### Finding the pressure that gives Co3IrSi3Ge (R3) the wanted density

This search looks for the pressure that gives Co3IrSi3Ge (R3) a density of 9.207 g/cm³, within 0.020 g/cm³. All runs use PBE in VASP. The available settings are 0, 2.5, 5 and 7.5 GPa, and no others can be run.

The first result, at 0 GPa, is 9.107 g/cm³. So far the result is too low. The physics helps here: pressure raises the density. Following that, we go to 5 GPa, which gives 9.313 g/cm³. A linear estimate based on the last two runs lands at about 2.4 GPa. The run at the nearest setting, 2.5 GPa, gives 9.212 g/cm³. That lands within the tolerance, so we are done after three runs.